In this example we search for a value of the pressure. At that value, the lattice parameter c of FeGe2 (I4/mcm) should be 8.0785 Å, give or take 0.0100 Å. We use PBEsol in GPAW 26.7.0 for every run. Only the following settings can be chosen for a run: 0, 5, 10 and 20 GPa.

The first run is at 0 GPa. It gives 8.2471 Å.

The current value is too high. Here the physics helps, since pressure usually shortens the lattice parameters. The next setting is therefore 10 GPa. It gives 8.0845 Å. This is within the tolerance. So the search stops here.